**Films that contain arsenic: locating a crystal with a prescribed ionisation energy**

Among 12 films that contain arsenic, the aim was to find one with an ionisation energy of 5.60 eV within 0.02 eV. The ionisation energy was calculated for one candidate at a time with LDA in SIESTA 5.4.2. Structural relaxation had been carried out beforehand with PBE, and those structures were used without change. For each candidate, the band gap was already available from earlier calculations and is listed here.

```
candidate          crystal structure    film  band gap (eV)
Al2Ga3As5(100)                  Imm2   8.1 Å            1.1
AlGaInAs3(010)                  Imm2   6.2 Å            0.3
GaIn5As6(010)                     Cm  19.5 Å            0.2
Al2GaAsP2(11-20)                P3m1   5.9 Å            0.4
Ga5SbAs2P2(11-20)                R3m   6.1 Å            0.3
Ga2AsP(11-20)                    R3m   4.0 Å            1.8
AlIn2AsP2(11-20)                P3m1   4.2 Å            1.9
In3As2P(11-20)                  P3m1   4.3 Å            1.7
GaAlAs2(100)                  Pmn2_1   4.1 Å            1.9
In4AsP2N(11-20)                  R3m  10.2 Å            0.4
Al2InSb2As(11-20)               P3m1   6.6 Å            0.3
GaAs(10-10)                 wurtzite  14.0 Å            0.7
```

Earlier results for films that contain arsenic had shown a tendency for those with a larger band gap to have a higher ionisation energy as well, and the search made use of this.

1. The initial candidate, Al2InSb2As(11-20), gave an ionisation energy of 5.04 eV.
2. The result was too low, so a crystal with a larger band gap was chosen next: AlIn2AsP2(11-20), with a band gap of 1.9 eV. It gave 5.59 eV.

The calculation for AlIn2AsP2(11-20) gave 5.59 eV, which met the target of 5.60 eV.